The aim of this part of the work was to locate the pressure for which the lattice parameter c of CaTi2PbO6 (P4/mmm) equals 7.7944 Å within a tolerance of 0.0030 Å. The calculations were carried out with PBE in Quantum ESPRESSO 7.5. Since runs are possible only at 0, 1.5, 3 and 4.5 GPa, the answer is restricted to these values.

At 0 GPa, the initial run gives 7.8595 Å.

It is known that pressure usually shortens the lattice parameters. As the current result was too high, this pointed to 3 GPa as the next setting, and the run there gave 7.8147 Å.

Drawing a straight line through the last two points suggests that the target is reached at roughly 4.4 GPa. At the nearest available setting, 4.5 GPa, the calculation yields 7.7937 Å.

This is close enough to the target of 7.7944 Å to fall within the tolerance, which ended the search.